This search looked among 12 films with (001) faces that contain sulfur for one with a work function of 5.237 eV, within 0.100 eV, calculating one candidate after another with PBE in VASP 6.6.1.

The candidates, with their mean nearest-neighbour distance from earlier calculations, were as follows.

```json
[
  {"candidate": "CuS2(001)", "crystal structure": "Pa-3", "film": "8.7 Å", "mean nearest-neighbour distance (Å)": 2.165},
  {"candidate": "Ni2AsPS2(001)", "crystal structure": "P2_1", "film": "11.3 Å", "mean nearest-neighbour distance (Å)": 2.245},
  {"candidate": "KNiS2(001)", "crystal structure": "C2/c", "film": "7.6 Å", "mean nearest-neighbour distance (Å)": 2.363},
  {"candidate": "CuS(001)", "crystal structure": "Cmcm", "film": "5.5 Å", "mean nearest-neighbour distance (Å)": 2.207},
  {"candidate": "GaW4S8(001)", "crystal structure": "F-43m", "film": "4.9 Å", "mean nearest-neighbour distance (Å)": 2.344},
  {"candidate": "NdS(001)", "crystal structure": "rock salt", "film": "5.8 Å", "mean nearest-neighbour distance (Å)": 2.855},
  {"candidate": "SnTeS(001)", "crystal structure": "F-43m", "film": "5.6 Å", "mean nearest-neighbour distance (Å)": 2.684},
  {"candidate": "Ru2Sb2TeS(001)", "crystal structure": "P2_1", "film": "6.0 Å", "mean nearest-neighbour distance (Å)": 2.429},
  {"candidate": "ReTeS(001)", "crystal structure": "F-43m", "film": "15.2 Å", "mean nearest-neighbour distance (Å)": 2.487},
  {"candidate": "PdSbS(001)", "crystal structure": "P2_13", "film": "9.4 Å", "mean nearest-neighbour distance (Å)": 2.490},
  {"candidate": "YS(001)", "crystal structure": "rock salt", "film": "13.8 Å", "mean nearest-neighbour distance (Å)": 2.715},
  {"candidate": "Sr3La3S2I10(001)", "crystal structure": "–", "film": "9 Å, S at the surface", "mean nearest-neighbour distance (Å)": 3.106}
]
```

Previous results for films with (001) faces that contain sulfur indicated that the work function mostly fell as the mean nearest-neighbour distance rose, those with a larger mean nearest-neighbour distance having a smaller work function. The search followed this. For GaW4S8(001), the first candidate, the work function came out as 4.366 eV. Being too low, the result pointed to a smaller mean nearest-neighbour distance. CuS2(001) (2.165 Å) was calculated next and gave 5.181 eV. This one fell within the tolerance and was taken as the result of the search for 5.237 eV.